For Y2O3 (P-3m1), the lattice parameter c should reach 5.82 Å, within 0.01 Å. The task is to find the share of Y replaced by Lu at which this happens. Each run is a MACE-MPA-0 calculation in MACE. The set of possible settings is 0, 25, 50, 75 and 100 %, and no others can be run.

A first run is made at 50 %. It gives 5.85 Å. The first result is too high. It is not yet clear which way to go. To find out, a run at 0 % follows. It gives 5.88 Å.

Following a straight line through the last two points, the target lies near 100 %. The next run is therefore at 100 %. It gives 5.80 Å. A linear estimate from the last two runs puts the target near 75 %. The closest setting I can use is 75 %. The result there is 5.82 Å. The target of 5.82 Å is met within the tolerance. The search took four runs.